# Finding a wanted lattice parameter a among crystals with the rock-salt structure

The search covers 11 crystals with the rock-salt structure, with the goal of a lattice parameter a of 4.367 Å to within 0.070 Å. Candidates are calculated one by one with vdW-DF2 as implemented in VASP 6.6.1. Each candidate's mean atomic mass is known beforehand and appears in the following table.

```
candidate,mean atomic mass (u)
PbSe,143.09
LaBi,173.94
NaI,74.95
HfC,95.25
CdO,64.20
PbS,119.63
BaO,76.66
BaS,84.70
YSb,105.33
NiO,37.35
ScS,38.51
```

Earlier results for crystals with the rock-salt structure indicate that the mean atomic mass and the lattice parameter a mostly rise together. Candidates with a higher mean atomic mass are therefore expected to have a larger lattice parameter a. The search begins with YSb, and the calculation gives 6.362 Å. Since the result is above the target, a crystal with a lower mean atomic mass is chosen next. This is ScS, whose mean atomic mass is 38.51 u, and its result is 5.342 Å. Because the last result is too high, the search moves to a crystal with a lower mean atomic mass, namely NiO (37.35 u). The result is 4.319 Å. Since this result is within the tolerance of the target value, the search among the candidates is complete.